# Finding the right biaxial strain in the (001) plane for a target mean nearest-neighbour distance in ZrHf2TiO8 (P-42m)

At which biaxial strain in the (001) plane does the mean nearest-neighbour distance of ZrHf2TiO8 (P-42m) come to 1.968 Å, within 0.001 Å? I tried to answer this with LDA calculations in VASP 6.6.1. I could only run the calculations at -1.5, -1, -0.5 and 0 %, so the answer has to come from those settings.

My first run, at 0 %, gives 1.977 Å. So far the value was too high. It is well established that stretching a crystal usually moves its atoms apart, so the next setting to try was −1 %, and it gave 1.968 Å. This falls within the tolerance, and I stopped there.